The aim is to find the biaxial strain in the (0001) plane at which Y2ScInN4 (R3m) has a density of 6.29 g/cm³, to within 0.02 g/cm³. Each trial setting is calculated with PET-MAD-S 1.6 using UPET. Runs are available at -4.5, -3, -1.5 and 0 % and at no other settings.

We begin at -3 % and obtain 6.44 g/cm³. The value obtained so far is too high. Since stretching a crystal usually lowers its density, the next run uses -1.5 %, which gives 6.29 g/cm³. That is within the tolerance, and the search stops here, after two runs in total.